The task is to find out at which pressure the volume per atom of SiGeN2F2 (Cmmm) equals 10.06 Å³, within 0.03 Å³, using calculations with PBE+D3(BJ) in VASP. We can only run the calculations at the following settings: 0, 1.5, 3, 4.5 and 6 GPa. Values in between are not available.

The calculation at 0 GPa comes first and gives 10.23 Å³.

Our result is too high, so we need to move the setting. We know that pressure lowers the volume per atom. That points us to 1.5 GPa, which gives 10.04 Å³.

This falls within the tolerance, so the search is finished.

An interpolation between the runs puts the exact value of 10.06 Å³ at about 1.34 GPa.